The density of Ta5MoC3N3 (P3m1) is to be brought to 14.226 g/cm³, within 0.020 g/cm³, by adjusting the strain along [11-20] under uniaxial stress. Each setting is calculated with PBEsol using Quantum ESPRESSO 7.5. Calculations are available only at the following settings: -2, -1, 0, +1 and +2 %.

At 0 %, the first run yields 14.193 g/cm³. As the result to date is too low, and because stretching a crystal usually lowers its density, the search moves to −1 %. This gives 14.269 g/cm³. Neither −1 % nor 0 %, which are neighbouring settings, gives a result within the tolerance, although the target of 14.226 g/cm³ lies between their values. The better of the pair is 0 %, giving 14.193 g/cm³. Interpolating linearly, the target would be met at about −0.4 %.